To find the biaxial strain in the (110) plane that brings the maximum atomic spin moment of Mn2FeCo (P4mm) to 2.57 μB (within 0.01 μB), I ran a series of PBE calculations in VASP 6.6.1. Keep in mind that I can only compute at -1.5, -0.75, 0, +0.75 and +1.5 %.

My first run was at 0 %, which gives 2.59 μB.

That is too high, and one run doesn't tell me which way to go, so I made a second run at −1.5 %. It gives 2.55 μB.

The straight line through the last two results hits the target around −0.75 %. The closest setting is −0.75 %, and that gives 2.57 μB.

That meets the target within the tolerance, after three runs.